**Finding the biaxial strain in the (0001) plane for a target band gap in SiO2 (P3_221)**

This run series determines the biaxial strain in the (0001) plane at which the band gap of SiO2 (P3_221) reaches 7.612 eV, within 0.010 eV. Each run is an HSE06@PBE calculation in GPAW 26.7.0. The crystal structures were relaxed beforehand with PBEsol. Runs are possible only at the following settings: -2.4, -1.2, 0, +1.2 and +2.4 %.

The starting setting is +2.4 %. The calculated value there is 7.538 eV. The first run used the setting at one end of the range, and its value is too low. Only settings on one side of it remain. The next run uses 0 %. It gives 7.673 eV. The linear estimate through the two latest points is +1.1 %. Rounded to an available setting, this is +1.2 %. The calculation there gives 7.605 eV. This value lies within the tolerance. The search is complete after three runs.